Among 12 crystals of four elements, one with an effective electron mass of 0.11 mₑ, within 0.02 mₑ, is sought. Each candidate gets its own r2SCAN calculation in VASP 6.6.1. Before these runs, all structures were relaxed using PBE.

Known band gap of the candidates, taken from earlier calculations:

| candidate | structure | band gap (eV) |
|---|---|---|
| KNa2SbI6 | P4/m | 0.395 |
| Li2NbPO6 | R3 | 3.525 |
| Sn4TeSeS6 | Cm | 0.494 |
| Ga4SbAs2P | Pm | 0.357 |
| MgZnIn4O8 | F-43m | 2.021 |
| AlGaPN | Pmc2_1 | 1.117 |
| Al2Ga2As3P | Cm | 1.301 |
| Ba4SnPbO8 | P2/m | 1.641 |
| SiGeSnO6 | P2 | 3.355 |
| VBi2SbO8 | P-1 | 1.366 |
| AlBiTeO2 | I4mm | 0.337 |
| Li4ZrPbO6 | C2 | 2.802 |

The choice follows earlier results for crystals of four elements: those with a larger band gap mostly have a larger effective electron mass as well. Starting with Ga4SbAs2P: 0.04 mₑ. That is below the target, so the next candidate should have a larger band gap: Sn4TeSeS6, whose band gap is 0.494 eV. It gives 0.36 mₑ. The value lies above the target. A smaller band gap is called for, and KNa2SbI6, at 0.395 eV, gives 0.12 mₑ. That matches the target of 0.11 mₑ within the tolerance. Search done after three runs.